### Which strain along [010] under uniaxial stress gives Cd4TeSe2S (Pm) the wanted volume per atom

I looked for the strain along [010] under uniaxial stress that gives Cd4TeSe2S (Pm) a volume per atom of 29.49 Å³, allowing 0.01 Å³ either way. The calculations use PET-MAD-S 1.6 in UPET. The available runs cover -1.5, -0.75, 0, +0.75 and +1.5 % and nothing in between.

The first run, at 0 %, gives 29.42 Å³. At this point the value was too low, and it is known that stretching a crystal usually gives it more volume. Following that, I tried +1.5 %, which gave 29.55 Å³. A straight line through the last two runs reaches the target at about +0.81 %. The nearest setting available is +0.75 %, which gives 29.49 Å³. This lies close enough to the target of 29.49 Å³, and I stopped after three runs.